# Tuning the density of ZrHfCo4Si4 (C2/m) by biaxial strain in the (100) plane

At which biaxial strain in the (100) plane does the density of ZrHfCo4Si4 (C2/m) reach 7.670 g/cm³, within 0.010 g/cm³? We answer this with calculations using PET-OMAD-S in UPET 0.3.1. Runs can be done at -1, 0, +1 and +2 %, and at no other setting.

The first run, at 0 %, gives 7.856 g/cm³.

At this point the result is too high. It is known that stretching a crystal usually lowers its density. Applying this, the next setting is +1 %, and the run gives 7.759 g/cm³.

The linear estimate from the last two runs is about +1.9 %. At +2 %, the nearest available setting, the result is 7.665 g/cm³.

The result meets the target of 7.670 g/cm³ within the tolerance. The search stops here.